### Tuning the volume per atom of ZnCdW2O8 (P2) by biaxial strain in the (100) plane

We search for the biaxial strain in the (100) plane at which the volume per atom of ZnCdW2O8 (P2) reaches 11.754 Å³ within 0.010 Å³, computing each run with PBEsol+U in VASP. The setup permits runs at -0.8, 0, +0.8 and +1.6 %. No intermediate or further settings enter the calculation.

The first run, at 0 %, gives 11.657 Å³.

The current value is too low. Since stretching a crystal usually gives it more volume, the search moves to +0.8 %, which gives 11.749 Å³. The value falls within the tolerance. We stop the search.